Which of 12 crystals of two elements has a minimum direct gap of 2.7 eV, to within 0.2 eV? To answer this, the minimum direct gap is calculated with rSCAN in VASP for one candidate at a time. Prior to these calculations, all structures were relaxed with PBE. Each candidate is listed below with its mean atomic mass, which does not need to be calculated.

```json
[
  {"candidate": "CsI (CsCl type)", "mean atomic mass (u)": 129.91},
  {"candidate": "Si5Ge (P3m1)", "mean atomic mass (u)": 35.51},
  {"candidate": "PbSe (rock salt)", "mean atomic mass (u)": 143.09},
  {"candidate": "AlN (wurtzite)", "mean atomic mass (u)": 20.49},
  {"candidate": "Si7Ge (R3m)", "mean atomic mass (u)": 33.65},
  {"candidate": "BeSe (wurtzite)", "mean atomic mass (u)": 43.99},
  {"candidate": "ZrO2 (I4_1/amd)", "mean atomic mass (u)": 41.07},
  {"candidate": "ZnS (P3m1)", "mean atomic mass (u)": 48.72},
  {"candidate": "RuSi (P2_13)", "mean atomic mass (u)": 64.58},
  {"candidate": "SnO2 (I-4)", "mean atomic mass (u)": 50.24},
  {"candidate": "SiGe (R3m)", "mean atomic mass (u)": 50.36},
  {"candidate": "GeO2 (I-4m2)", "mean atomic mass (u)": 34.88}
]
```

Previous results for crystals of two elements indicate that the minimum direct gap is mostly smaller where the mean atomic mass is higher. This relation informs the selection. The first calculation, for GeO2, gives a minimum direct gap of 3.9 eV. This result is too high, so a crystal with a higher mean atomic mass is taken next: RuSi, with a mean atomic mass of 64.58 u. It gives 0.4 eV. The last two results, joined by a straight line, point to a mean atomic mass of about 45.06 u. This is best matched among the remaining candidates by BeSe (43.99 u), for which the value is 4.5 eV. A linear estimate from the last two results suggests a mean atomic mass of roughly 53.03 u. Among the candidates left, SiGe (50.36 u) is nearest, and its calculation yields 0.9 eV. To raise the result, the search moves to a lower mean atomic mass, selecting ZnS (48.72 u). The value obtained is 2.6 eV. This identifies the crystal sought, and the search concludes after five runs.